The question is at which pressure the mean nearest-neighbour distance of CuBSe2 (I-42d) reaches 2.11 Å, within 0.01 Å. This can be answered with calculations using PBEsol in VASP. Of all the settings one might want, only 0, 3, 6 and 12 GPa can actually be computed.

Starting at 0 GPa, the calculation gives 2.15 Å.

So far the result is too high, and because pressure usually brings the atoms closer together, the search moves to 3 GPa. That run gives 2.13 Å.

Drawing a straight line through the last two points puts the target near 6.0 GPa. I used 6 GPa, the closest available setting, and got 2.11 Å.

That is within tolerance of the target, so the search stops here.